### Which of the crystals of space group Cm has the wanted minimum direct gap

Here, 10 crystals of space group Cm are candidates, and the task is to find one whose minimum direct gap is 1.3 eV, within 0.1 eV. Minimum direct gap is calculated for each in turn with rSCAN in VASP 6.6.1. Structures used here come from an earlier relaxation with PBEsol.

The mean atomic mass of each candidate is already known and is listed below.

```
candidate    mean atomic mass (u)
TaNbO5                       50.6
Al7GaN8                      23.2
NbVO5                        32.0
YSc4In2N7                    42.6
AlIn3As4                     83.9
Ge4SnTe3Se2                  95.0
AlIn3N4                      53.4
Al2Ga5InSb8                  93.2
SnPbTeSe                    133.1
ScGa2BN4                     31.4
```

Among crystals of space group Cm, a higher mean atomic mass has mostly gone with a smaller minimum direct gap in earlier results. The search uses this as a guide.

1. The first candidate is Al2Ga5InSb8, with a minimum direct gap of 0.3 eV.
2. Too low. Next comes AlIn3As4, whose mean atomic mass is lower at 83.9 u, and it gives 0.6 eV.
3. Using a straight line through the last two results, the target mean atomic mass is about 62.2 u. Among the remaining candidates AlIn3N4 is closest, at 53.4 u, and yields 0.8 eV.
4. YSc4In2N7 follows, as its mean atomic mass of 42.6 u is lower and the last result was too low. The result is 1.3 eV.

This matches the target of 1.3 eV within the tolerance, and after four runs the crystal sought has been found.